## Tuning the volume per atom of Ag2PH2Cl (Amm2) by pressure

At what pressure does the volume per atom of Ag2PH2Cl (Amm2) reach 12.69 Å³, within 0.20 Å³? To be settled by PBE+D3(BJ) calculations in VASP 6.6.1. We are restricted to 0, 3, 6 and 12 GPa. Any other setting cannot be run.

Run 1, at 6 GPa, gives 12.97 Å³. 12 GPa next, because the value is too high and pressure lowers the volume per atom. Result: 12.19 Å³. Neither 6 GPa nor 12 GPa is within tolerance, though the target (12.69 Å³) lies between their results and the two are neighbouring settings. The closer of the two is 6 GPa, with 12.97 Å³. By straight-line interpolation the target would be reached near 8.2 GPa.